The task is to find the biaxial strain in its plane that brings the ionisation energy of Sn2TeS (single layer) to 4.60 eV. A deviation of up to 0.02 eV is accepted. We use HSE06@PBE in GPAW. A separate relaxation with PBE gave the crystal structures used here. Only the settings 0, +1, +2 and +4 % are available for runs.

We start at +2 %. The result is 4.36 eV.

The value is too low. A single run gives no direction, so we try +1 %. The result is 4.24 eV.

A linear estimate from the last two runs points to about +4.0 %. We run the closest setting, +4 %, and get 4.59 eV.

This matches the target within the tolerance, so the search ends after three runs.